The task is to find, among 11 crystals of space group P4mm, a crystal whose volume per atom is 14.47 Å³, allowing a deviation of 0.70 Å³. We calculate the candidates one after another with rev-vdW-DF2 in CP2K 2026.2. Before we begin, we collect the known values of mean atomic mass for all candidates in a table.

```
candidate    mean atomic mass (u)
Ba2VBiN4                     73.8
As4PI                        76.3
Nb2Mo2Si7Ge                  53.9
CsSrBrCl2                    74.3
SrTiO3                       36.7
ScInPI                       79.4
BaTiO3                       46.6
V2TeI2O                      83.2
Ba2VSbN4                     62.9
HfSnPb2O6                    80.8
Cd3SnTe2Se2                 108.6
```

It helps to know a trend seen in earlier results for crystals of space group P4mm: a higher mean atomic mass usually comes with a larger volume per atom. We rely on this trend when picking candidates.

A first calculation is made for Ba2VBiN4. The result is 18.37 Å³.

Since the value is too high, the next candidate should have a lower mean atomic mass. We take Ba2VSbN4 (62.9 u) and find 17.44 Å³.

This is too high, so we next choose a crystal with a lower mean atomic mass: Nb2Mo2Si7Ge, whose mean atomic mass is 53.9 u. It gives 14.48 Å³.

This crystal meets the target within the tolerance, which concludes the search.